The question was which of 10 crystals of space group P6mm reaches a density of 3.4 g/cm³ within 0.2 g/cm³, and we answered it by calculating one candidate at a time with PBE in the unnamed plane-wave code.

The table gives the known mean atomic mass of every candidate.

| candidate | mean atomic mass (u) |
|---|---|
| Ta3B2N | 96.41 |
| ScInTeSe | 91.59 |
| TiMoBC2 | 35.73 |
| NaHf3NbBi3 | 159.79 |
| HfNbSe4 | 97.88 |
| Mg2BeS3 | 25.63 |
| Cd2C | 78.94 |
| Sc3BN2 | 28.95 |
| IrRuSi3 | 75.51 |
| Zn2CdSe3 | 80.01 |

For crystals of space group P6mm, earlier results show a higher density mostly where the mean atomic mass is higher, so this trend guides the search.

A first calculation for Cd2C yields a density of 6.6 g/cm³.

Since the result is too high, we chose Sc3BN2, whose mean atomic mass is lower at 28.95 u, and obtained 3.7 g/cm³.

Too high, so a lower mean atomic mass was needed next. Mg2BeS3, with a mean atomic mass of 25.63 u, yields 2.4 g/cm³.

Taken together, the results so far and the rule guiding the search place the wanted crystal at a mean atomic mass between 25.63 u and 28.95 u, but none of the remaining untried candidates falls in that range. The closest result was that of Sc3BN2, at 3.7 g/cm³, so the search ends here after three runs without a match.